## Finding the share of Nb replaced by V that gives Nb6CoRh (Pm-3) the bulk modulus we want

So, for Nb6CoRh (Pm-3): which share of Nb replaced by V brings its bulk modulus to 223.11 GPa, to within 1.00 GPa? We'll work it out with r2SCAN, using the unnamed code. The runs are limited to 0, 16.7, 50, 83.3 and 100 %, with nothing in between.

Starting at 0 %, we get 207.26 GPa.

Here the first run already used the outermost setting and landed too low. With only one side left to try, we take 16.7 %, and the result is 208.49 GPa.

Right direction, not enough. Next we try 50 %, further along, and get 213.39 GPa.

The last step went the right way but not far enough, so we go further, to 83.3 %. That gives 222.61 GPa.

So we're within the tolerance, and that ends the search.

Putting all of those runs in one place, in order, gives the following table.

```
share replaced (%)  bulk modulus (GPa)
0                               207.26
16.7                            208.49
50                              213.39
83.3                            222.61
```